Calculations with PBEsol in VASP are carried out at several values of the pressure until the mean nearest-neighbour distance of CeO2 (fluorite) lies within 0.0020 Å of 2.3269 Å. Runs can be performed only at 0, 2.5, 5 and 10 GPa.

The search begins at 0 GPa, which gives 2.3373 Å. It is known that pressure usually brings the atoms closer together. With the current value too high, the appropriate next setting is therefore 2.5 GPa, giving 2.3276 Å. This falls within the tolerance of the target, so the search ends.